Searching crystals that contain cobalt for one with a wanted density

Finding which of the 15 crystals that contain cobalt has a density of 11.5 g/cm³, within 0.3 g/cm³, meant calculating the candidates one after the other, which I did with LDA in the unnamed code. The table below lists the mean atomic mass of each candidate, which was already known.

```
candidate   structure  mean atomic mass (u)
FeCo2Pt          C2/m                    92
Mn4Co3Ni       P4/mmm                    57
Fe3CoPd8         P2/m                    90
Co2CuSe4       spinel                    71
LiCo2O4        spinel                    27
MgCo2O4          Cmcm                    29
CoSb6Te2        P-62m                   116
MnCoNi3Pt3      P-4m2                   109
CoPdSi          P-62m                    64
Co3Ni4Si4        P3m1                    48
LiCoO2           R-3m                    24
CoPdTe4          P2/m                   113
Co2Ni2Pd         I4mm                    68
ZnFeCo2       Heusler                    60
Sc2GaCo        P4/mmm                    55
```

In earlier results for crystals that contain cobalt, the ones with a higher mean atomic mass mostly have a higher density too, so I picked candidates with that in mind.

1. To begin with I took MgCo2O4, which gave 6.0 g/cm³.
2. Being too low, the result pointed to a crystal with a higher mean atomic mass. That was Fe3CoPd8, at 90 u, with a result of 11.3 g/cm³.

That makes this crystal the one being looked for, and the search stops here.